Among 10 crystals of space group P3m1, we look for one whose volume per atom equals 26.6 Å³ to within 0.6 Å³. The volume per atom is calculated with r2SCAN in VASP 6.6.1, one candidate after another. The table below lists the mean atomic mass of every candidate, which is known in advance.

```
candidate	mean atomic mass (u)
TaMo5N6	62.1
Ga2InSbAs2	87.6
Si3Ge3SnC	54.1
Hf2AlCu	111.9
ZnCdHgTe3	126.9
AlGa4InP6	50.5
Ti2VSiC4	27.9
Al5GaAs3N3	39.3
Cd3HgS4	83.3
Zn2HgTe2S	103.1
```

Earlier results for crystals of space group P3m1 show that those with a higher mean atomic mass mostly have a larger volume per atom, and this guides our choice among the candidates.

The search opens with AlGa4InP6, whose calculated volume per atom is 21.2 Å³.

Since the value is too low, the search turns to a higher mean atomic mass, choosing Cd3HgS4 (83.3 u). It gives 25.6 Å³.

The straight line through the two most recent results reaches the target at a mean atomic mass of about 90.8 u. Choosing the nearest remaining crystal, Ga2InSbAs2 with 87.6 u, we find 26.8 Å³.

That falls within the tolerance, so the search ends here with this crystal after three runs.